The question is at which shear strain between [001] and [100] the mean nearest-neighbour distance of Hf2CN (Pm) reaches 2.2628 Å, within 0.0006 Å. Calculations with PBE in Quantum ESPRESSO 7.5 answer it. Runs are possible only at the following settings: 0, +1.2, +2.4 and +3.6 %.

Run 1: 0 %. Result: 2.2742 Å. The first run used a setting at one end of the range. Its result was too high. Only settings on one side now remain. The next run uses +1.2 %. It gives 2.2734 Å. Moving on in the same direction, the next run is at +2.4 %. The result is 2.2681 Å. The last two results define a straight line. It meets the target near +3.6 %. The next run is at +3.6 %, the nearest available setting, and gives 2.2630 Å. The tolerance is met. The search concludes with four runs in total.